# Searching films that contain yttrium for a target ionisation energy

Which of 12 films that contain yttrium has an ionisation energy of 4.64 eV, within 0.09 eV? The ionisation energy is calculated with PBE in Quantum ESPRESSO 7.5, one candidate at a time.

The table lists the band gap of every candidate, as known from earlier calculations.

| candidate | crystal structure | film | band gap (eV) |
|---|---|---|---|
| YSc3Ga2In3N9(010) | – | 7 Å, Ga at the surface | 0.4 |
| LiYNCl(11-20) | R3m | 3.5 Å | 1.9 |
| YInN2(11-20) | R-3m | 3.4 Å | 0.4 |
| LuYO3(11-20) | P-3m1 | 7.2 Å | 2.7 |
| NaYO2(11-20) | R-3m | 5.1 Å | 1.9 |
| YAlN2(11-20) | R3m | 3.4 Å | 1.3 |
| LuYV2O8(100) | I-4m2 | 7.1 Å | 3.1 |
| YSc4N5(001) | I4/m | 6.9 Å | 0.3 |
| LaYO3(010) | P2_1/m | 3.8 Å | 3.1 |
| NaYS2(11-20) | R-3m | 4.0 Å | 3.1 |
| Y2SeO2(11-20) | P-3m1 | 5.8 Å | 1.8 |
| LaYSb2(11-20) | R-3m | 4.5 Å | 0.7 |

For films that contain yttrium, earlier results link a larger band gap mostly to a higher ionisation energy. The next candidate is picked accordingly.

LuYV2O8(100) comes first and yields 7.37 eV. To come down, the search turns to a smaller band gap: YSc3Ga2In3N9(010) (band gap 0.4 eV) yields 4.65 eV. This matches 4.64 eV within the tolerance, so this crystal is the one looked for.